# Finding the share of Ag replaced by Al at which TaCo2Ag (P4/mmm) reaches a target lattice parameter a

To locate the share of Ag replaced by Al at which TaCo2Ag (P4/mmm) attains a lattice parameter a of 4.0211 Å within 0.0100 Å, we performed PBE calculations in VASP at several settings. Only the settings 0, 25, 50, 75 and 100 % are admissible in the runs, which means that the search proceeds over these values alone.

Starting at 100 %, we obtain 4.2119 Å. With the first run placed at the outermost setting and its result above the target, every remaining candidate lies on one side. The next step is 50 %, and it gives 4.1086 Å. A linear estimate based on the two latest runs puts the target near 8 %. Running at 0 %, the nearest available setting, we obtain 4.0213 Å. That is close enough to the target, so the search stops at this point, having taken three runs.

Below, the runs are listed one by one in the order in which they were made.

```
share replaced (%),a (Å)
100,4.2119
50,4.1086
0,4.0213
```